PbSe (CsCl type): setting the lattice parameter a by pressure

The aim is to find the pressure at which the lattice parameter a of PbSe (CsCl type) reaches 3.718 Å, to within 0.006 Å. Calculations with r2SCAN in GPAW are used for this. Only the following settings can be calculated: 0, 2, 4 and 6 GPa.

The search starts at 4 GPa, which gives 3.680 Å. With the result too low and given that pressure usually shortens the lattice parameters, the search moves to 0 GPa: 3.760 Å. The straight line through the two most recent runs meets the target at about 2.1 GPa. At 2 GPa, the nearest setting, the result is 3.717 Å. That is close enough to 3.718 Å, and the search finishes here.